The aim was to find which of 12 crystals of the CsCl type has a maximum zone-centre phonon frequency without LO shift of 206.4 cm⁻¹ to within 8.0 cm⁻¹. Candidates were calculated one after another with UPET 0.3.1 at the PET-OMAD-S level. For each candidate, the volume per atom obtained in earlier calculations is summarized in the table below.

\begin{tabular}{lr}
\hline
candidate & volume per atom (Å³) \\
\hline
LaTl & 29.792 \\
LiLa & 27.856 \\
GaNi & 11.889 \\
YTl & 26.022 \\
CaHg & 25.706 \\
SrTl & 32.669 \\
HfOs & 16.757 \\
WSi & 13.943 \\
GaRh & 13.335 \\
MgAu & 17.230 \\
IrPb & 18.831 \\
LuMg & 24.583 \\
\hline
\end{tabular}

The choice of the next candidate was based on earlier results for crystals of the CsCl type, according to which a larger volume per atom is mostly accompanied by a lower maximum zone-centre phonon frequency without LO shift.

For IrPb, the first candidate, the maximum zone-centre phonon frequency without LO shift was calculated as 104.2 cm⁻¹. The value being below the target, the next candidate was GaNi, which has a smaller volume per atom (11.889 Å³). It gave 208.8 cm⁻¹. Agreement within the tolerance was thereby obtained, and the search among the crystals was ended after two runs.